Reaching a chosen mean nearest-neighbour distance in Sr2HfTiO6 (P4/mmm) by adjusting biaxial strain in the (001) plane

The question here concerns Sr2HfTiO6 (P4/mmm): what biaxial strain in the (001) plane brings its mean nearest-neighbour distance to 2.12 Å, give or take 0.01 Å? Calculations with PBEsol, carried out in Quantum ESPRESSO, provide the answer. The settings available for the runs are limited to -1.5, 0, +1.5 and +3 %.

The first run, at 0 %, gives 2.14 Å.

The result up to this point is too high. It is known that stretching a crystal usually moves its atoms apart, so the setting has to be shifted accordingly, and with −1.5 % the calculation gives 2.12 Å.

Since this is within the tolerance, no further runs are needed, and the search ends after two runs.